Search among crystals of four elements for a target effective hole mass

Which of 13 crystals of four elements has an effective hole mass of 0.443 mₑ, within 0.050 mₑ? The effective hole mass is calculated with PBE in CP2K 2026.2, one candidate at a time. The crystal structures had been relaxed with PBEsol before these calculations.

Earlier calculations give the minimum direct gap for each candidate, as follows.

\begin{tabular}{lrr}
\hline
candidate & structure & minimum direct gap (eV) \\
\hline
SrTi2GeO6 & P4mm & 2.4 \\
Sr2Li2TeC & Pmn2\_1 & 0.7 \\
Sc2AlGaO6 & R3 & 4.6 \\
AlGaInP3 & P3m1 & 1.1 \\
Y2ZrPbO6 & I-42m & 2.3 \\
Li2TaAsO6 & R-3 & 3.2 \\
Zr2NiPtSn2 & R3m & 1.1 \\
BaSrHf2O6 & R3m & 3.7 \\
Ca2ZrPbO6 & Fm-3m & 3.0 \\
Sr2HfPbO6 & Fm-3m & 2.8 \\
Mg2GeSnN4 & Pc & 2.0 \\
Zn2In2CdO6 & R3m & 0.4 \\
Cd6TeSe2S3 & Cm & 0.4 \\
\hline
\end{tabular}

For crystals of four elements, earlier results link a larger minimum direct gap to a larger effective hole mass in most cases. The choice follows this rule.

1. Starting with Cd6TeSe2S3 gives an effective hole mass of 0.248 mₑ.
2. The value lies below the target, so Sr2Li2TeC is chosen for its larger minimum direct gap, 0.7 eV. It yields 0.431 mₑ.

The result is within the tolerance. This crystal is the one sought, found after two runs.